# KLaAs (Imm2): finding the pressure that gives the wanted density

The question here is which pressure gives KLaAs (Imm2) a density of 4.883 g/cm³, within 0.030 g/cm³. I calculated it with PBEsol in VASP 6.6.1. I have 0, 2, 4 and 6 GPa to choose from when setting up runs, and nothing in between.

I started at 6 GPa, which gives 5.282 g/cm³. The result so far is too high. Since pressure raises the density, I moved to 2 GPa, which gives 4.874 g/cm³.

This lies within the tolerance, which ends the search after two runs. Interpolated between runs, 4.883 g/cm³ falls at roughly 2.09 GPa.